Target: a band gap of 3.637 eV ± 0.010 eV for Si3GeO8 (C2/m). Setting varied: biaxial strain in the (001) plane. Method: PBE, run in CP2K. All calculations use structures relaxed earlier with PBEsol. The accessible settings are limited to -0.5, 0, +0.5 and +1 %.

Starting at 0 %, the result is 3.732 eV. Too high. With one run the direction is unknown, so a second run is made at -0.5 %. It gives 3.830 eV. A linear estimate from the last two runs gives about +0.48 %. The next run uses the nearest setting, +0.5 %, and gives 3.640 eV. This lies within the tolerance of the target, so no further run is needed. Total: three runs.

All runs described above, in the order they were made:

| strain (%) | band gap (eV) |
|---|---|
| 0 | 3.732 |
| -0.5 | 3.830 |
| 0.5 | 3.640 |